Which of the crystals that contain molybdenum has the formation energy we need

The question was which of 12 crystals that contain molybdenum has a formation energy of -0.5174 eV/atom, to within 0.0700 eV/atom. I calculated the formation energy for one candidate at a time with PBE+D3(BJ) in VASP.

Here are the volumes per atom of the candidates, as known from previous calculations:

```
candidate	structure	volume per atom (Å³)
ReMo2SnS8	P-6m2	18.468
Mo4Te2Se5S	P3m1	20.418
MoSeS	P6_3mc	18.413
TiMoTe4	Pmn2_1	24.374
Ta2Mo2O11	R-3m	15.680
LiMo3Te6	P-3m1	22.771
W3MoSe7S	P3m1	19.514
TiMoS4	Pm	17.335
WMoTeSe3	Imm2	20.934
NbW2MoSe8	Imm2	20.047
PtMoSe4	P-6m2	20.085
WMoO4	P-6m2	11.503
```

Past results for crystals that contain molybdenum show the volume per atom and formation energy rising together for the most part, with a larger volume per atom generally meaning a higher formation energy. That shaped the order of the search.

I started with Ta2Mo2O11, which came out at -2.4005 eV/atom.

The value falls short, which calls for a larger volume per atom. TiMoTe4, with 24.374 Å³, gave -0.3990 eV/atom.

A linear estimate from the last two points suggests a volume per atom of roughly 23.860 Å³. The closest remaining candidate is LiMo3Te6 at 22.771 Å³, which gave -0.1557 eV/atom.

So LiMo3Te6 broke the rule of thumb by moving away from the target, and the volume per atom isn't all that matters. The search carries on from here. Since the result is above the target, I picked WMoTeSe3, whose volume per atom is smaller, at 20.934 Å³. It came out at -0.4809 eV/atom.

So this is the crystal in question, and the search ended after four runs.